# Screening of films that contain germanium by ionisation energy

A crystal with an ionisation energy of 4.464 eV (tolerance 0.100 eV) is sought among 11 films that contain germanium. Each candidate is calculated in turn, using PBEsol in CP2K 2026.2.

Earlier calculations give the band gap of all candidates. They are collected in the following table.

| candidate | crystal structure | film | band gap (eV) |
|---|---|---|---|
| Ge2Sn(10-11) | P-3m1 | 6.9 Å, H-capped | 0.310 |
| GePbTe2(100) | – | 12 Å, Pb at the surface | 0.294 |
| ZrGeO4(001) | I4_1/a | 7.9 Å | 3.687 |
| SiGe3(110) | C2/m | 11.4 Å, H-capped | 0.941 |
| GeO2(100) | rutile | 11.1 Å | 1.929 |
| Ge3N4(0001) | P6_3/m | 6.2 Å | 1.136 |
| MgGeO3(11-20) | R-3 | 7.4 Å | 2.524 |
| CdGeAs2(110) | I-42d | 4.2 Å | 0.951 |
| GeSnO4(010) | Cmmm | 10.0 Å | 0.598 |
| Ge2SiN4(010) | P2_1/m | 4.5 Å | 0.499 |
| SiGeSn2(11-20) | R3m | 6.4 Å, H-capped | 1.148 |

Among films that contain germanium, earlier results indicate that a larger band gap mostly goes with a higher ionisation energy. The choice of candidates was guided by this.

The first candidate is CdGeAs2(110). Its ionisation energy comes out as 5.183 eV. Above target, hence a candidate with a smaller band gap: Ge2SiN4(010) (band gap 0.499 eV) gives 5.980 eV. Contrary to expectation, Ge2SiN4(010) lies further from the target. So the band gap alone does not decide the outcome, and the search goes on. To bring the value down, GePbTe2(100) is calculated (band gap 0.294 eV, smaller): 4.170 eV. By the linear estimate, the band gap should be about 0.327 eV. Nearest among the remaining crystals: Ge2Sn(10-11), 0.310 eV, giving 4.513 eV. This crystal is the one sought, and the search ends here.